## Finding the share of Sb replaced by Sn that gives RuSb2 (Pnnm) a target distance to the site's neighbours

You vary the share of Sb replaced by Sn for RuSb2 (Pnnm) until its distance to the site's neighbours comes to 2.918 Å within 0.002 Å. The calculations run in MACE with MACE-MPA-0. For this task, you pick your runs from 0, 6.25, 12.5 and 25 % and from nothing else.

A first calculation at 6.25 % gives 2.911 Å. The value is below the target. A single run gives no direction, so you try 12.5 % next and get 2.913 Å. The last two runs, joined by a straight line, suggest about 28.1 %. The closest available choice is 25 %, and it yields 2.918 Å. With this result the search is complete.